Candidates for a target c-axis Drude plasma energy among crystals of space group P6/mmm

The task is to find which of 12 crystals of space group P6/mmm has a c-axis Drude plasma energy of 9.7 eV, within 0.3 eV. Single-candidate runs with r2SCAN in VASP are used. Values of the volume per atom from earlier calculations are given for each candidate in the table below.

```
candidate  volume per atom (Å³)
TaP2                       14.6
ZrB2                       10.3
Al2Mo                      15.0
TaC2                        9.2
ZrP2                       16.4
YGa2                       20.8
LaRu2                      22.8
YB2                        12.1
LaPd2                      22.6
AlB2                        8.4
AlP2                       15.4
LaGa2                      23.9
```

In earlier results for crystals of space group P6/mmm, volume per atom and c-axis Drude plasma energy mostly move in opposite directions, with a larger volume per atom corresponding to a lower c-axis Drude plasma energy. Candidates are chosen accordingly. Run 1: Al2Mo, c-axis Drude plasma energy 5.1 eV. The value is below the target. The next candidate, AlB2, has a smaller volume per atom (8.4 Å³) and gives 10.5 eV. The straight line through the two latest results reaches the target near a volume per atom of 9.4 Å³. The nearest candidate left is TaC2, at 9.2 Å³, which gives 9.8 eV. This is within the tolerance of the target, so this crystal is the one sought.